Goal: an in-plane stress of 6.11 GPa (within 0.60 GPa) for Zr3HfMo2N6 (P-3m1), to be reached by adjusting the biaxial strain in the (11-20) plane. All runs used PBEsol in VASP. We could run the calculations at -1, -0.5, +0.5 and +1 %, and at no other settings.

A first calculation at -0.5 % gave -3.02 GPa. Result too low. Because more stretching needs more tensile stress, the search moved to +1 %, which returned 5.83 GPa. This result was close enough to the target of 6.11 GPa, within the tolerance, and the search was finished.